Biaxial strain in the (010) plane as a handle on the minimum direct gap of WMo3Se8 (Imm2)

At which biaxial strain in the (010) plane does the minimum direct gap of WMo3Se8 (Imm2) reach 1.14 eV, to within 0.02 eV? We answer this with GFN1-xTB calculations in tblite. Keep in mind that runs can be done only at 0, +1.2, +2.4 and +3.6 %.

Starting at +2.4 %, we get 1.02 eV. We are below the target and cannot yet tell which way to move, so we run at 0 %. The result is 1.24 eV.

A straight line through the last two runs reaches the target at about +1.1 %. The nearest available setting is +1.2 %, which gives 1.13 eV. This meets the target of 1.14 eV within the tolerance, so no further runs are needed. In total the search took three runs.